Out of 12 crystals that contain cadmium, which one has a formation energy of -1.10 eV/atom, to within 0.04 eV/atom? I calculated the candidates one by one with PBEsol in VASP. The mean nearest-neighbour distance values below come from earlier calculations, one for each candidate.

```
candidate	structure	mean nearest-neighbour distance (Å)
Cd5TeSe2S2	I-4m2	2.61
MgCd3Cu2O6	P3m1	2.05
CdSe	P6_3mc	2.64
Cd4Pb4SeS7	Cm	2.62
ZnCdW2O6	R3	2.02
MgCd4Se5	I-4m2	2.62
CrCdTe2	R3m	2.70
Cd2Sn2BiSb3	C2	2.81
CdPb2Te3	P-3m1	3.12
Cd2Hg4Te3S3	P3m1	2.65
Zn3Cd2HgS6	Pm	2.38
ZnCd3Se8	R-3	2.50
```

Earlier results show that, for crystals that contain cadmium, those with a larger mean nearest-neighbour distance mostly have a higher formation energy. The choice of candidates follows this.

I started with Cd2Sn2BiSb3, whose formation energy comes out as 0.03 eV/atom. That is too high, so the next candidate should have a smaller mean nearest-neighbour distance: MgCd3Cu2O6, with 2.05 Å. It gives -1.10 eV/atom. With this result the crystal counts as a match for -1.10 eV/atom, and no further candidates need to be checked.